The volume per atom of 10 crystals of space group Immm is calculated one candidate at a time, with PBE in VASP, until one comes within 0.6 Å³ of 12.5 Å³.

For each candidate, the mean atomic mass is known in advance. The values are:

```json
[
  {"candidate": "Ti2Ta", "mean atomic mass (u)": 92.2},
  {"candidate": "Li2B", "mean atomic mass (u)": 8.2},
  {"candidate": "LiC", "mean atomic mass (u)": 9.5},
  {"candidate": "BeAu2S2", "mean atomic mass (u)": 93.4},
  {"candidate": "ZrHf2C3", "mean atomic mass (u)": 80.7},
  {"candidate": "Ca2ZrN2", "mean atomic mass (u)": 39.9},
  {"candidate": "Cd3SnO", "mean atomic mass (u)": 94.4},
  {"candidate": "ScGa2N3", "mean atomic mass (u)": 37.7},
  {"candidate": "GeSn2Se3", "mean atomic mass (u)": 91.2},
  {"candidate": "NaB5", "mean atomic mass (u)": 12.8}
]
```

In selecting candidates, use was made of the observation that crystals of space group Immm with a higher mean atomic mass mostly have a larger volume per atom, according to earlier results.

The search begins with BeAu2S2, which gives 16.3 Å³. Since the result is too high, ZrHf2C3 is chosen next for its lower mean atomic mass of 80.7 u. Its calculated value is 12.7 Å³. As the result lies within the tolerance, the search ended with this crystal.